Our question is at what pressure the shear modulus of FeS2 (Pa-3) reaches 178.9 GPa, allowing a tolerance of 2.0 GPa. To answer it, we run calculations with PBEsol in VASP 6.6.1. Only 0, 5, 10, 15 and 20 GPa are available as settings for the runs, and any answer must be chosen from among them.

A first run at 0 GPa gives us 151.8 GPa. Since the first run sat at the edge of the available settings and its value was too low, all remaining candidates lie on one side. Of these, 10 GPa comes next, and it gives 171.0 GPa.

A straight line through the last two runs reaches the target at about 14.1 GPa. The nearest setting available is 15 GPa, and it gives 179.3 GPa. That result is close enough to the target, 178.9 GPa, and the search ends after three runs.

The following table sums up each run discussed so far, starting with the earliest.

```
pressure (GPa)  shear modulus (GPa)
0                             151.8
10                            171.0
15                            179.3
```